It is to be determined at which biaxial strain in the (001) plane the volume per atom of AlFeCu3Pd3 (P-4m2) is 13.04 Å³, with a tolerance of 0.01 Å³. PBEsol calculations in VASP 6.6.1 are used for this. For this question, results can be obtained at 0, +0.8, +1.6 and +2.4 % only.

A first run was made at 0 %, giving 12.96 Å³.
The result so far is too low. Given that stretching a crystal usually gives it more volume, the appropriate next setting is +1.6 %, and the value obtained with it is 13.11 Å³.
The linear estimate based on the last two runs is about +0.85 %. Since +0.8 % is the nearest available setting, it was chosen, giving 13.04 Å³.
As the target is reached within the tolerance, the search is stopped. Three runs were made in all.

All runs described above are listed below in the order in which they were carried out.

```
strain (%)  volume per atom (Å³)
0                          12.96
1.6                        13.11
0.8                        13.04
```